**Finding the biaxial strain in the (001) plane that gives Mg3BN3 (P4/mmm) a chosen strain normal to the plane**

For Mg3BN3 (P4/mmm), which biaxial strain in the (001) plane gives a strain normal to the plane of 0.5 %? Within 0.1 % is close enough. Calculations with PET-OMat-S in UPET will tell. Runs are only possible at -2, -1, +1 and +2 %.

We start at +2 %. The result is -1.0 %. The current value is too low. It is known that a crystal that is stretched in a plane usually gets thinner across it. This points towards +1 %, which gives -0.5 %. From the last two runs, a linear estimate gives roughly -1.0 %. The closest setting we can use is -1 %. There the value is 0.5 %. The result falls within the tolerance. No further runs are needed.